The biaxial strain in the (0001) plane is sought at which NaRhO2 (R-3m) has a density of 5.924 g/cm³, to within 0.010 g/cm³. The density is calculated with PBEsol using VASP. Calculations are available only at the following settings: 0, +1, +2 and +3 %.

A first calculation at 0 % gives 6.119 g/cm³. It is known that stretching a crystal usually lowers its density. As the value was too high, the search moved to +2 %, and the result was 5.986 g/cm³. A linear estimate based on the last two runs points to about +2.9 %, and the nearest available setting, +3 %, yields 5.919 g/cm³. This is within the tolerance, and the search was stopped after three runs.

All runs are collected in the following table in the order of execution.

```
strain (%)  density (g/cm³)
0                     6.119
2                     5.986
3                     5.919
```